Reaching a set mean nearest-neighbour distance in Y3Si6N11 (P4bm) by changing the pressure

Target: a mean nearest-neighbour distance of 1.8027 Å for Y3Si6N11 (P4bm), with a tolerance of 0.0009 Å. We vary the pressure and calculate each case with MACE-MPA-0+D3(BJ) in MACE. The available runs are at 0, 3, 6, 9 and 12 GPa only.

At 6 GPa the result is 1.8051 Å. So far the result is too high. The physics helps here: pressure usually brings the atoms closer together. Following that, we run 12 GPa and obtain 1.7967 Å. Drawing a line through the last two points puts the target near 7.7 GPa. We take 9 GPa, the closest option, and get 1.8005 Å. The two neighbouring settings 6 GPa and 9 GPa give results on either side of 1.8027 Å, and both are outside the tolerance. 9 GPa is the nearer of the two, with 1.8005 Å. If we connect the two results with a straight line, it meets 1.8027 Å at about 7.6 GPa.